# Setting the mean nearest-neighbour distance of GeSnSeS (single layer) through the choice of strain along a shortest lattice vector under uniaxial stress

Which strain along a shortest lattice vector under uniaxial stress gives GeSnSeS (single layer) a mean nearest-neighbour distance of 2.5266 Å, within 0.0008 Å? Runs with PBEsol in Quantum ESPRESSO settle it. The available settings are -1, 0, +1 and +2 %, and no others.

Starting point: 0 %, giving 2.5285 Å.

So far the result is too high, and stretching a crystal usually moves its atoms apart. The search therefore moves to -1 % and obtains 2.5243 Å.

The target 2.5266 Å is bracketed by the neighbouring settings -1 % and 0 %, but neither result is close enough, so the search stops without a hit. 0 % is closest at 2.5285 Å. Interpolating linearly yields about -0.5 %.